Using r2SCAN+D3(BJ) in GPAW 26.7.0, the formation energy is calculated for candidates from a set of 11 crystals that contain tungsten, one after another, until one reaches -0.765 eV/atom within 0.030 eV/atom. The table below lists the volume per atom of each candidate, taken from earlier calculations.

```
candidate         volume per atom (Å³)
WMoSe2S2 (P3m1)                 19.103
WMoSe2S2 (P-6m2)                19.109
WMoP2I2 (Pmc2_1)                22.613
WMoSeS3 (P3m1)                  18.489
WMoSe3S (P3m1)                  19.756
NbWMo2Se8 (Pmm2)                20.729
NbW3Se3S5 (P3m1)                19.180
W2Se3S (Cm)                     19.934
W4Te5Se3 (Pm)                   24.006
ReWMoS6 (Cm)                    17.808
WSeS (R3m)                      19.180
```

In earlier results for crystals that contain tungsten, those with a larger volume per atom mostly had a higher formation energy. The search relies on this trend when choosing candidates.

The calculation for NbW3Se3S5, the first candidate, gives -0.922 eV/atom. Because the last result is too low, the search moves to a crystal with a larger volume per atom, namely W2Se3S (19.934 Å³). The result is -0.720 eV/atom. The last two results, joined by a straight line, indicate a volume per atom of about 19.766 Å³. The next candidate is therefore WMoSe3S, whose volume per atom of 19.756 Å³ is closest, and the calculation gives -0.767 eV/atom. This crystal meets the target of -0.765 eV/atom within the tolerance, and the search ends after three runs.